The aim is to find, among 13 crystals that contain phosphorus, one with a minimum direct gap of 0.83 eV (tolerance 0.08 eV). Candidates are calculated one by one using HSE06 in VASP. Geometry relaxation was done separately with r2SCAN, and the resulting structures were used as they stood.

For reference, the mean atomic mass of every candidate is given below.

```
candidate      structure  mean atomic mass (u)
In4BiP3            P-43m                 95.15
Ge2PN3              P2_1                 36.38
GaBPN             Pmc2_1                 31.38
In3As2P             Imm2                 87.55
In6As5P               Pm                 91.21
AlGa5As2P4          P3m1                 54.11
AlP          zinc blende                 28.98
In2CdGeP4          I-42m                 67.32
GaIn2As2P          I-4m2                 80.03
In5AsP4             Imm2                 77.29
Al3Ga2As3P2          R3m                 50.71
Sc2BeP2S           P-6m2                 32.16
KZnP            P6_3/mmc                 45.15
```

The choice was guided by earlier results for crystals that contain phosphorus: where the mean atomic mass is higher, the minimum direct gap is mostly smaller.

KZnP is calculated first and gives 1.68 eV. To bring the value down, a candidate with a higher mean atomic mass is needed. AlGa5As2P4, whose mean atomic mass is 54.11 u, gives 1.69 eV. Contrary to the rule of thumb, AlGa5As2P4 ended up further from the target. Evidently mean atomic mass is not all that counts. The search goes on. As the result exceeds the target, the next candidate has a higher mean atomic mass. In5AsP4 (77.29 u) yields 1.16 eV. On a linear estimate the target corresponds to a mean atomic mass of about 91.72 u. Among those left, In6As5P lies closest with 91.21 u. Its result is 0.53 eV. Taking the last two results as points on a straight line places the target at a mean atomic mass near 84.58 u. With 87.55 u, In3As2P is the nearest remaining candidate. It gives 0.69 eV. Too low. Moving to a lower mean atomic mass, the search takes GaIn2As2P, at 80.03 u, which returns 0.87 eV. This crystal is therefore the one sought, and the search ends here.